We sought, among 14 magnesium-doped crystals, one with a maximum gap near the Fermi level of 0.770 eV, within 0.100 eV. The maximum gap near the Fermi level was calculated for one candidate at a time, using r2SCAN in the unnamed code.

The distance to the site's neighbours of each candidate, known from earlier calculations, is listed in the following table.

```
candidate,crystal structure,defect,mean distance to neighbours (Å)
Sc2Au2GeSn,P-4m2,"Mg-doped, cell of 24 atoms",2.71
GeSb2Te4,–,"Mg-doped, sheet, cell of 28 atoms",2.98
BeCdSn2As4,I-42m,"Mg-doped, cell of 40 atoms",2.55
InSb,zinc blende,"Mg-doped, cell of 32 atoms",2.80
ScAl2GaN4,Pm,"Mg-doped, +3% biaxial strain in the (010) plane, cell of 32 atoms",2.07
InBi2SbTe4S2,–,"Mg-doped, sheet, cell of 20 atoms",2.91
ScAlGaInO6,R3,"Mg-doped, cell of 40 atoms",2.12
LiCr3O8,Pnnm,"Mg-doped, cell of 48 atoms",2.08
AlInP2,P3m1,"Mg-doped, cell of 32 atoms",2.52
ZrO2,P2_1/c,"Mg-doped, cell of 24 atoms",2.18
Al7GaAs8,P-4m2,"Mg-doped, cell of 32 atoms",2.56
YAlO3,R32,"Mg-doped, cell of 40 atoms",2.14
ScInN2,R-3m,"Mg-doped, +1.6% biaxial strain in the (0001) plane, cell of 28 atoms",2.32
Cu2ZnSnSe4,I-4,"Mg-doped, cell of 40 atoms",2.56
```

Guided by earlier results for magnesium-doped crystals, candidates were chosen on the basis that a larger distance to the site's neighbours mostly goes with a smaller maximum gap near the Fermi level among them. With Mg-doped ScInN2 as the first candidate, the maximum gap near the Fermi level is 2.369 eV. With the value above the target, we turned to Mg-doped Al7GaAs8, whose distance to the site's neighbours is larger at 2.56 Å, giving 1.780 eV. Assuming a linear relation between the last two points, the target corresponds to a distance to the site's neighbours of roughly 2.97 Å. Among the candidates left, Mg-doped GeSb2Te4 is closest at 2.98 Å, and it yields 0.729 eV. The search among crystals stopped here, with the sought crystal identified after three runs.